At which thickness of a hydrogen-capped film with (110) faces does the minimum direct gap of Si (diamond) come to 2.219 eV, within 0.040 eV? Calculations with HSE06 in VASP 6.6.1 are used to answer this. All structures had previously been relaxed with PBE. Results can be obtained for 5.8, 9.7, 13.6 and 17.4 Å, and for no setting in between or beyond.

Starting at 9.7 Å, the result is 1.742 eV.

Since the result is too low and the direction of change is unknown from one point, a run at 13.6 Å is added. It yields 1.580 eV.

The change moved away from the target. A run on the other side, at 5.8 Å, gives 2.218 eV.

This meets the target: at 5.8 Å, the result is 2.218 eV, after three runs in total.